Which of 10 indium-doped crystals has a substitution energy of 1.1 eV, within 0.2 eV? To find out, the substitution energy is calculated with PBE in Quantum ESPRESSO for one candidate at a time. We begin from the distance to the site's neighbours of the candidates, taken from earlier calculations and given in the table that follows.

```json
[
  {"candidate": "CaLi4CdGe2", "crystal structure": "R-3m", "defect": "In-doped, cell of 32 atoms", "mean distance to neighbours (Å)": 3.02},
  {"candidate": "AlN", "crystal structure": "zinc blende", "defect": "In-doped, cell of 54 atoms", "mean distance to neighbours (Å)": 2.11},
  {"candidate": "SnO2", "crystal structure": "P4_2/mnm", "defect": "In-doped, cell of 24 atoms", "mean distance to neighbours (Å)": 2.16},
  {"candidate": "IrRu", "crystal structure": "R-3m", "defect": "In-doped, cell of 32 atoms", "mean distance to neighbours (Å)": 2.79},
  {"candidate": "TiN", "crystal structure": "rock salt", "defect": "In-doped, cell of 32 atoms", "mean distance to neighbours (Å)": 2.21},
  {"candidate": "PdIrGe", "crystal structure": "P4/nmm", "defect": "In-doped, cell of 24 atoms", "mean distance to neighbours (Å)": 2.55},
  {"candidate": "PdIr2", "crystal structure": "I4/mmm", "defect": "In-doped, cell of 27 atoms", "mean distance to neighbours (Å)": 2.78},
  {"candidate": "Sc2GaN3", "crystal structure": "P-3m1", "defect": "In-doped, cell of 24 atoms", "mean distance to neighbours (Å)": 2.29},
  {"candidate": "LiPt2Sn", "crystal structure": "P6_3/mmc", "defect": "In-doped, cell of 32 atoms", "mean distance to neighbours (Å)": 3.13},
  {"candidate": "ZnTe", "crystal structure": "zinc blende", "defect": "In-doped, cell of 32 atoms", "mean distance to neighbours (Å)": 2.94}
]
```

The search is guided by a trend seen in earlier results for indium-doped crystals, namely that those with a larger distance to the site's neighbours mostly have a lower substitution energy.

1. Starting with In-doped LiPt2Sn, we obtain a substitution energy of 0.2 eV.
2. This is too low, so the next candidate should have a smaller distance to the site's neighbours. We take In-doped ZnTe, with a distance to the site's neighbours of 2.94 Å, and obtain 1.2 eV.

The search ends with In-doped ZnTe, whose value of 1.2 eV meets the target after two runs.